At what biaxial strain in the (0001) plane is the volume per atom of MoN (P6_3mc) equal to 9.965 Å³, within 0.010 Å³? We settle this with LDA calculations in the unnamed plane-wave code. Keep in mind that the runs are limited to 0, +0.75, +1.5 and +2.25 %.

At 0 %, the first result is 9.664 Å³. So far the result is too low. We know that stretching a crystal usually gives it more volume. That points us to +0.75 %, and this run gives 9.765 Å³. Drawing a straight line through the last two results, we expect the target at about +2.24 %. At +2.25 %, the nearest setting we can use, the result is 9.960 Å³. This lands close enough to 9.965 Å³, and we stop.

All runs so far, listed in the order they were done:

```
strain (%)  volume per atom (Å³)
0                          9.664
0.75                       9.765
2.25                       9.960
```